The mean nearest-neighbour distance of Nb3MoN4 (Pmm2) depends on the strain along [010] under uniaxial stress. Using r2SCAN in VASP, we search for the setting that brings it to 2.214 Å, within 0.002 Å. The setup permits calculations at 0, +1.5, +3 and +4.5 %, and no other values can be chosen.

The run at +1.5 % serves as a starting point and gives 2.218 Å. The value obtained so far is too high. Since stretching a crystal usually moves its atoms apart, the next run uses 0 %, which gives 2.208 Å. The search ends without a setting that meets the tolerance. Between the neighbouring settings 0 % and +1.5 % the result passes the target of 2.214 Å, yet both results lie outside the tolerance. The best available is +1.5 %, which gives 2.218 Å, and a straight-line estimate puts the target at about +0.9 %.